### Finding the biaxial strain in the plane normal to [001] that gives Li2S (antifluorite) a chosen minimum direct gap

At which biaxial strain in the plane normal to [001] does the minimum direct gap of Li2S (antifluorite) come to 4.13 eV, within 0.02 eV? We determine this with PBE in the unnamed plane-wave code. Only the settings -3, -2.5, -2, -1.5, -1, -0.5, 0, +1, +2, +2.5 and +3 % are open to calculation.

We start at 0 % and obtain 4.25 eV.

The result exceeds the target, but one run alone does not indicate the direction. A second run at +2.5 % gives 3.98 eV.

The last two runs, joined by a straight line, point to about +1.11 %. At +1 %, the nearest available setting, the result is 4.14 eV.

This is close enough to the target of 4.13 eV, which ends the search after three runs.